Which strain along [1-100] under uniaxial stress brings the band gap of CsGeCl3 (R3m) to 3.77 eV, within 0.01 eV, was established by successive G0W0@LDA calculations with ABINIT. The atomic positions and cell shapes had been optimized beforehand with PBE. Only the settings -0.75, 0, +0.75 and +1.5 % can be examined, as the runs are restricted to these values.

At 0 %, the initial run yields 3.70 eV. The result lies below the target. To find out which way to go, a further run at -0.75 % was performed, which gives 3.67 eV. A linear estimate based on the two most recent runs places the target near +1.75 %, so the next calculation is made at +1.5 %, the closest available setting. It yields 3.77 eV. This lies within the tolerance, and the search ended there.

The runs described above are listed in the following table in the order in which they were carried out.

```
strain (%)  band gap (eV)
0                    3.70
-0.75                3.67
1.5                  3.77
```